Task: find the pressure at which NbN (rock salt) has a Fermi velocity of 8.230 ×10⁵ m/s ± 0.006 ×10⁵ m/s, using r2SCAN in VASP 6.6.1. You can run the calculation at 0, 1.5, 3 and 4.5 GPa, but at no other setting.

We start at 0 GPa and obtain 8.104 ×10⁵ m/s. An extreme setting was tried first. Its result falls short of the target, which leaves settings on one side only. Next: 1.5 GPa, with 8.146 ×10⁵ m/s.

From a straight line through the last two points, the target lies at about 4.5 GPa. At 4.5 GPa, the nearest available setting, the run gives 8.229 ×10⁵ m/s. That meets the target 8.230 ×10⁵ m/s within the tolerance. Search complete after three runs.